This section describes a search for the thickness of a film with (0001) faces at which the calculated mean nearest-neighbour distance of Al3Ni2 (P-3m1) equals 2.4291 Å within 0.0005 Å. All runs used EAM as implemented in LAMMPS. Runs are available at 4.9, 9.8, 14.7 and 19.6 Å and at no other settings.

At 14.7 Å, the calculated value is 2.4305 Å. The value is too high. A further run at 19.6 Å was needed to determine the direction of the trend, and gives 2.4292 Å. With the target of 2.4291 Å now matched within the tolerance, the search ends after two runs.